Using SIESTA 5.4.2 with LDA, we search for the pressure at which the lattice parameter a of Mg5PbSe3S3 (Cm) equals 13.48 Å within 0.10 Å. Calculations are possible at 0, 2, 4 and 8 GPa, but not at any setting in between.

Starting at 0 GPa, we obtain 14.89 Å. The current value is too high, and pressure usually shortens the lattice parameters. This points towards 2 GPa, where the result is 14.66 Å. That moved the value the right way, though not far enough. Going further, to 8 GPa, gives 13.28 Å. With the target bracketed by the runs at 2 GPa and 8 GPa, the next choice is 4 GPa. This gives 13.82 Å. The target of 13.48 Å lies between the results for 4 GPa and 8 GPa, which are neighbouring settings, but neither result falls within the tolerance. The closer of the two is 8 GPa, with 13.28 Å. A straight line between the two results would reach the target at about 6.5 GPa.